We have 13 gallium vacancies in crystals that contain antimony. We want one with a defect formation energy of 2.068 eV, give or take 0.040 eV. Each candidate is calculated separately with PET-OMAD-S in UPET. First, the known values. Earlier calculations give each candidate's outward shift of the neighbours, as listed here.

```
candidate   crystal structure                                                                               defect  mean outward shift of neighbours (Å)
Ga3Sb2As                I-4m2                                          Ga vacancy (next to 4 Sb), cell of 29 atoms                                 -0.43
GaInSbP                   R3m                                                         Ga vacancy, cell of 27 atoms                                 -0.53
AlGa5Sb6                 C222                                           Ga vacancy (site 2 of 3), cell of 23 atoms                                 -0.34
GaInSbAs                 Pmm2                                                         Ga vacancy, cell of 31 atoms                                 -0.36
AlGa2Sb2As               Imm2                                          Ga vacancy (next to 4 Sb), cell of 29 atoms                                 -0.42
Ga4B2SbP5                P3m1                                           Ga vacancy (site 1 of 4), cell of 35 atoms                                 -0.36
Ga2SbAs                   R3m                                          Ga vacancy (next to 4 As), cell of 31 atoms                                 -0.23
Ga4SbAs2P                P3m1                                 Ga vacancy (next to 1 As and 3 Sb), cell of 31 atoms                                 -0.38
GaIn2Sb3                 P3m1                 Ga vacancy, +2% biaxial strain in the (0001) plane, cell of 23 atoms                                 -0.31
Al3GaSb2P2              P-4m2                                                         Ga vacancy, cell of 31 atoms                                 -0.39
Ga4Sb3P                 P-43m                                                         Ga vacancy, cell of 31 atoms                                 -0.34
AlGa2InSb4               Pmm2  Ga vacancy (site 2 of 2), −1.6% biaxial strain in the (001) plane, cell of 31 atoms                                 -0.42
Ga7SbAs2P4                 Cm                            Ga vacancy (next to 1 As, 1 P and 2 Sb), cell of 27 atoms                                 -0.36
```

For gallium vacancies in crystals that contain antimony, a larger outward shift of the neighbours mostly goes with a higher defect formation energy. That is what earlier results show. So it guides which candidate we pick. The first candidate is the Ga vacancy in GaInSbP. Its defect formation energy comes out at 0.288 eV. We fell short. So we pick the Ga vacancy in GaIn2Sb3, which has a larger outward shift of the neighbours of -0.31 Å. The result is 2.055 eV. This is close enough to 2.068 eV. So this crystal is the one we wanted.